# Finding the strain along [010] under uniaxial stress that gives AlBN2 (Cm) the wanted band gap

The question addressed here is at which strain along [010] under uniaxial stress the band gap of AlBN2 (Cm) reaches 2.64 eV, within 0.02 eV, and calculations with VASP 6.6.1 at the PBEsol level are used to answer it. It should be kept in mind that the available settings are limited to 0, +1.5, +3 and +4.5 %.

The opening run is made at 0 % and returns 2.18 eV. A value that is too low at the very end of the range leaves only the settings on one side to be tried, and the search accordingly moved to +3 %, where the result was 2.56 eV.

The last step did not go far enough, so the search advances to +4.5 %, obtaining 2.64 eV. This value is within the tolerance of the target, so no further runs were needed, and the search was complete after three runs.